Search across crystals of four elements for a given formation energy

Among 15 crystals of four elements, we look for one whose formation energy lies within 0.1000 eV/atom of -2.7746 eV/atom. The calculations use GPAW at the r2SCAN level, one candidate at a time.

Values of mean nearest-neighbour distance from earlier calculations are available for all candidates:

```json
[
  {"candidate": "Sr2HfRuO6", "structure": "C2/m", "mean nearest-neighbour distance (Å)": 2.11},
  {"candidate": "SrCaPCl", "structure": "P4/mmm", "mean nearest-neighbour distance (Å)": 2.88},
  {"candidate": "Al3In3As2N4", "structure": "P3m1", "mean nearest-neighbour distance (Å)": 2.11},
  {"candidate": "ZnAg2PbS4", "structure": "I-42m", "mean nearest-neighbour distance (Å)": 2.42},
  {"candidate": "HfTi2SiO8", "structure": "Immm", "mean nearest-neighbour distance (Å)": 1.88},
  {"candidate": "Rb2NbVO6", "structure": "Fm-3m", "mean nearest-neighbour distance (Å)": 2.11},
  {"candidate": "LaTiSO2", "structure": "P4/mmm", "mean nearest-neighbour distance (Å)": 2.24},
  {"candidate": "BaSrPb2O6", "structure": "P4/mmm", "mean nearest-neighbour distance (Å)": 2.30},
  {"candidate": "NaLi3TiSe4", "structure": "P-43m", "mean nearest-neighbour distance (Å)": 2.51},
  {"candidate": "In3SbAsP", "structure": "Cm", "mean nearest-neighbour distance (Å)": 2.62},
  {"candidate": "In3CuSb2Te2", "structure": "P-4m2", "mean nearest-neighbour distance (Å)": 2.73},
  {"candidate": "CsKH2F4", "structure": "I422", "mean nearest-neighbour distance (Å)": 1.60},
  {"candidate": "YScIn2N4", "structure": "Cm", "mean nearest-neighbour distance (Å)": 2.29},
  {"candidate": "Li2CdSiS4", "structure": "I-42m", "mean nearest-neighbour distance (Å)": 2.26},
  {"candidate": "TiTaWC3", "structure": "I4mm", "mean nearest-neighbour distance (Å)": 2.13}
]
```

Among crystals of four elements, a larger mean nearest-neighbour distance has mostly gone with a higher formation energy in earlier results. The search uses this to decide which candidate to try.

For the first candidate, In3CuSb2Te2, the result is -0.3023 eV/atom. The result lies above the target. We therefore move to a smaller mean nearest-neighbour distance and try HfTi2SiO8 (1.88 Å), which gives -3.2077 eV/atom. The result lies below the target. We therefore move to a larger mean nearest-neighbour distance and try Sr2HfRuO6 (2.11 Å), which gives -2.8353 eV/atom. With this result inside the tolerance, the crystal sought has been found.